### Tuning the mean nearest-neighbour distance of PdPt2IrSi4 (Pm) by biaxial strain in the (010) plane

The biaxial strain in the (010) plane is varied until the calculated mean nearest-neighbour distance of PdPt2IrSi4 (Pm) comes within 0.001 Å of 2.417 Å. All runs use PET-OMAD-S in UPET. Results may be obtained at -1, 0, +1 and +2 %, but not at intermediate or other settings.

The first run, at 0 %, gives 2.412 Å.

At this stage the result was too low. It is known that stretching a crystal usually moves its atoms apart. Accordingly, the search moved to +1 %, where the calculated value was 2.416 Å.

This result lies within the tolerance, and the search ended.